Adjustment of pressure to set the volume per atom of YInN2 (R-3m)

For YInN2 (R-3m), the pressure is adjusted until the calculated volume per atom lies within 0.020 Å³ of 13.621 Å³. All runs use PBE in CP2K 2026.2. The set of permitted settings is restricted to 0, 1.5, 3 and 4.5 GPa.

Starting at 0 GPa, the result is 13.999 Å³. The setting 1.5 GPa is chosen next, since the value so far is too high and pressure lowers the volume per atom. The calculation at 1.5 GPa gives 13.869 Å³.

From the last two runs a linear estimate gives about 4.4 GPa, so the next run is at 4.5 GPa, the nearest setting to it. It returns 13.624 Å³. With this result the target of 13.621 Å³ is reached within the tolerance, and the search stops.